### Setting the volume per atom of Li3FeN2 (Ibam) by adjusting the pressure

Target: a volume per atom of 8.27 Å³ for Li3FeN2 (Ibam), within 0.04 Å³. The pressure is varied in PBEsol runs with VASP. We can run at 0, 4, 8 and 12 GPa only.

First run at 0 GPa: 8.58 Å³. The current result is too high. This points to 4 GPa, because pressure lowers the volume per atom, and the run at 4 GPa gives 8.29 Å³. With this result inside the tolerance, the search is complete.